### A search over the share of P replaced by As for the lattice parameter c of TaNbP2 (Cm)

The target is a lattice parameter c of 10.4475 Å for TaNbP2 (Cm), with a tolerance of 0.0200 Å, and the setting to be varied is the share of P replaced by As. The calculations are done with PET-OMat-S in UPET. It should be kept in mind that the runs are restricted to the settings 0, 16.7, 50, 83.3 and 100 %.

Starting at 0 %, the calculation returns 10.0575 Å.

With the first run at an extreme setting and its value too low, all remaining choices lay on one side. Of these, 16.7 % was taken next. Its result was 10.1416 Å.

By a linear estimate from the two most recent runs, the target lies at about 77 %. The calculation at the nearest available setting, 83.3 %, gives 10.3841 Å.

The direction of the last step was right, but its size was not sufficient. At 100 %, further along, the calculation gives 10.4353 Å.

This result lies close enough to the target, so no further runs are needed.